# A search over the biaxial strain in the (0001) plane for a target minimum direct gap in Y2MgTe4 (P-6m2)

The question here is at which biaxial strain in the (0001) plane the minimum direct gap of Y2MgTe4 (P-6m2) reaches 1.22 eV, within 0.01 eV. Calculations with revPBE in GPAW 26.7.0 answer it. One thing to be aware of is that the setting cannot be varied freely. Runs are possible at -1, 0, +1 and +2 % and at no other values.

The first run, at +1 %, gives 1.26 eV. Too high so far. To see which way the value moves, a second run was made at +2 %, with the result 1.30 eV. Drawing a straight line through the last two results puts the target at roughly 0.0 %. The closest setting I could use is 0 %, and it gives 1.22 eV. That is close enough to 1.22 eV, so no further runs were needed.

So you can follow the steps, I have put all the runs in a table in the order they were made.

\begin{tabular}{lr}
\hline
strain (\%) & minimum direct gap (eV) \\
\hline
1 & 1.26 \\
2 & 1.30 \\
0 & 1.22 \\
\hline
\end{tabular}